Among 14 crystals of space group P4mm that contain nickel, one is sought whose net spin moment per atom equals 1.4 μB, to within 0.1 μB. Candidates are calculated one after another with PBE, using SIESTA. Prior to these calculations, the structures were relaxed with PBEsol.

Previous calculations have established the density of states near the Fermi level of each candidate, and these values are summarized in the table.

```
candidate   DOS within 0.2 eV of the Fermi level (states/eV per atom)
Sc2CoNiO6                                                       0.331
Al3CoNiRh                                                       0.421
CoNiBi2O6                                                       0.465
CoNiAs2O6                                                       0.406
MnFeNiPt                                                        0.682
FeNi3Ir3Ge                                                      0.996
Fe2Co3Ni3                                                       0.763
Fe2Ni3Pt3                                                       0.838
CoNiPdPt                                                        1.103
CoNiSb2O6                                                       0.463
MnFeCo3Ni3                                                      1.118
Mn2Ni3Pt3                                                       0.927
Mn2Ni3Ir3                                                       0.856
FeCo3Ni3Ge                                                      0.894
```

In crystals of space group P4mm that contain nickel, a higher density of states near the Fermi level has usually been associated with a larger net spin moment per atom. This observation, limited to crystals of space group P4mm that contain nickel, guides the order in which candidates are examined.

For FeNi3Ir3Ge, the first candidate, the net spin moment per atom is found to be 0.5 μB. This result is too low, so a crystal with a higher density of states near the Fermi level is taken next: MnFeCo3Ni3, whose density of states near the Fermi level is 1.118 states/eV per atom. It gives 1.4 μB. The value lies within the tolerance of the target, and the crystal sought has been identified after two runs.